Using PBEsol in VASP, we calculate the lattice parameter a of MoP (WC type) at several values of the pressure until it reaches 3.168 Å, within 0.004 Å. Calculations are available only at 0, 4, 8 and 16 GPa, so the answer has to be chosen from among these settings.

The first run, at 16 GPa, gives 3.132 Å.

We know that pressure usually shortens the lattice parameters. With the value so far too low, this tells us to continue with 8 GPa, and that run yields 3.168 Å.

This is within the tolerance, so the search ends here after two runs.